**Finding the pressure that sets the lattice parameter a of MgTiO3 (P4mm)**

We wish to know the pressure at which the lattice parameter a of MgTiO3 (P4mm) comes to 3.6509 Å, give or take 0.0050 Å. Calculations with MACE-MPA-0, carried out in MACE, will settle the question. It should be borne in mind that the computations are limited to 0, 2.5, 5 and 10 GPa.

We begin at 2.5 GPa and obtain 3.7214 Å. As the current value is too high and pressure usually shortens the lattice parameters, the search moves to 10 GPa. This gives 3.6496 Å.

This lies within the tolerance, so we are finished after two runs. Interpolated between the runs, the setting for exactly 3.6509 Å comes out at about 9.86 GPa.